The aim is to find, among 13 crystals of three elements, one with a mean nearest-neighbour distance of 2.24 Å within 0.02 Å. Candidates are calculated one by one using MS0 in VASP.

For all candidates, the mean atomic mass is available in advance:

| candidate | mean atomic mass (u) |
|---|---|
| Ti4CN3 (Cmmm) | 31 |
| MgHfO3 (R-3) | 50 |
| Ag3PS4 (I-42m) | 60 |
| Mo3AsP2 (R32) | 71 |
| Zr2N2O (I4/mmm) | 45 |
| V6CoRh (Pm-3) | 58 |
| Si4CN3 (Cmmm) | 21 |
| Cu3PS4 (I-42m) | 44 |
| Ca2AuSb (Heusler) | 100 |
| LiScO2 (P6_3/mmc) | 21 |
| LuZrN2 (R-3m) | 74 |
| Au3PS4 (I-42m) | 94 |
| TaNiSi4 (R-3m) | 59 |

Among crystals of three elements, a higher mean atomic mass has mostly gone with a larger mean nearest-neighbour distance in earlier results. The search uses this to decide which candidate to try. For the first candidate, LiScO2, the result is 1.84 Å. As the value falls short of the target, a crystal with a higher mean atomic mass is chosen next. This is MgHfO3, at 50 u, and the result is 2.02 Å. Drawing a straight line through the two most recent results points to a mean atomic mass near 85 u. We therefore try Au3PS4 (94 u) and obtain 2.24 Å. With this result inside the tolerance, the crystal sought has been found.